Target: a lattice parameter a of 4.4837 Å for W2MoSi6 (C222), within 0.0050 Å, set by pressure. Runs use PBEsol in GPAW. Settings other than 0, 4, 8, 12 and 16 GPa are not available.

First run: 4 GPa, with 4.5530 Å.

So far the value is too high, and pressure usually shortens the lattice parameters. This points to 8 GPa, which gives 4.5281 Å.

A straight line through the last two runs reaches the target at about 15.1 GPa. The nearest available setting, 16 GPa, gives 4.4833 Å.

This meets the target within the tolerance, and no further runs are needed.

The following table collects each run described, in chronological order.

```json
[
  {"pressure (GPa)": 4, "a (Å)": 4.5530},
  {"pressure (GPa)": 8, "a (Å)": 4.5281},
  {"pressure (GPa)": 16, "a (Å)": 4.4833}
]
```